## How to pick, from crystals of four elements, a crystal with a chosen maximum zone-centre phonon frequency without LO shift

Using r2SCAN in VASP, we calculate the maximum zone-centre phonon frequency without LO shift of one candidate at a time, looking among 13 crystals of four elements for one that gives 338 cm⁻¹ within 20 cm⁻¹.

Here is the mean nearest-neighbour distance for each candidate, as found in earlier calculations.

```
candidate    structure  mean nearest-neighbour distance (Å)
CuBiSeO         P4/nmm                                 2.42
Al3Ga2InSb6         Pm                                 2.68
ZrInFeCo         F-43m                                 2.69
Sc2Al2InN5        R-3m                                 2.16
MgPb2Se2S        P-3m1                                 2.88
Ga3AsPN           Imm2                                 2.21
TaNb3Sb2As2       Pmm2                                 2.68
Ga2InSbP2        I-4m2                                 2.48
Ba2HfPbO6        Fm-3m                                 2.26
Cd3HgTeSe3        P3m1                                 2.69
BaCdSbF         P4/nmm                                 2.81
YAl2GaN4          P3m1                                 1.95
GaInCu2O4        P-3m1                                 1.91
```

Earlier results for crystals of four elements show that those with a larger mean nearest-neighbour distance mostly have a lower maximum zone-centre phonon frequency without LO shift. We can use this to guide our choice.

We start with Ga3AsPN. The calculation gives 472 cm⁻¹.

Too high. The next candidate should have a larger mean nearest-neighbour distance, so we take CuBiSeO, at 2.42 Å, and get 419 cm⁻¹.

To bring the value down toward the target, we try Ga2InSbP2, with a larger mean nearest-neighbour distance of 2.48 Å. The result is 338 cm⁻¹.

This is within the tolerance of the target, so this crystal is the one we were looking for.